## Tuning the mean nearest-neighbour distance of AlGaPN (P3m1) by adjusting the biaxial strain in the (10-10) plane

We set out to find which biaxial strain in the (10-10) plane gives AlGaPN (P3m1) a mean nearest-neighbour distance of 2.024 Å, within 0.002 Å, by calculating with PBEsol in VASP 6.6.1. Any answer has to come from a short list, since runs are available at -3, -2, -1 and 0 % and nowhere in between.

Starting at -2 %, we obtain 2.014 Å. Because stretching a crystal usually moves its atoms apart, a value that is too low points towards -1 %. Running that setting yields 2.024 Å. The result is within the tolerance, so the search finishes after two runs.